Which of 13 crystals of space group C2/m that contain nitrogen has a density of 7.3 g/cm³, within 0.3 g/cm³? To find out, the density is calculated with PET-OMat-S in UPET, one candidate at a time. Each candidate comes with a known mean atomic mass, collected in the table below.

| candidate | mean atomic mass (u) |
|---|---|
| TaNb2N3 | 68 |
| LiN3 | 12 |
| TiV2Cr2N5 | 32 |
| ZrTi7N8 | 34 |
| Hf2SiN3 | 71 |
| ZrHf6N7 | 90 |
| AlIn3N4 | 53 |
| Sc4AlInN6 | 34 |
| Y6ScInN8 | 50 |
| YSc5N6 | 33 |
| Sc5In2N7 | 39 |
| CdHg2C3N6 | 53 |
| YSc7N8 | 32 |

The choice is guided by a trend seen in earlier results for crystals of space group C2/m that contain nitrogen: those with a higher mean atomic mass mostly have a higher density as well.

The first candidate is Y6ScInN8, and its density comes out at 5.9 g/cm³. Being too low, the result points towards a higher mean atomic mass, so AlIn3N4 is tried next. Its mean atomic mass is 53 u, and it yields 7.4 g/cm³. This result is close enough to the target of 7.3 g/cm³, which makes this crystal the one sought.